Among 11 crystals that contain gallium, one with a band gap of 1.95 eV, within 0.08 eV, is sought. Candidates are calculated one at a time with HSE06 in the unnamed code. For each candidate, the mean nearest-neighbour distance from earlier calculations is as follows.

\begin{tabular}{lrr}
\hline
candidate & structure & mean nearest-neighbour distance (Å) \\
\hline
GaCuS2 & R-3m & 2.224 \\
GaInO3 & P6\_3/mmc & 1.987 \\
GaP & rock salt & 2.557 \\
GaAg2BSe4 & I-4 & 2.266 \\
GaN & rock salt & 2.105 \\
AlGa2Co2 & P-3m1 & 2.395 \\
AlGa2Cd3Bi3Te3 & Cm & 2.739 \\
Ga2Ru & P4/mmm & 2.534 \\
AlGaIn2N4 & R3m & 1.970 \\
GaCuSe2 & R-3m & 2.351 \\
GaIrO4 & I4\_1md & 1.913 \\
\hline
\end{tabular}

In earlier results for crystals that contain gallium, the band gap is mostly smaller where the mean nearest-neighbour distance is larger. Candidates are chosen accordingly.

Starting with GaP gives 0.00 eV. The result is too low, so GaN follows, with a smaller mean nearest-neighbour distance of 2.105 Å. It yields 1.94 eV. The value falls inside the tolerance, so the search stops with this crystal.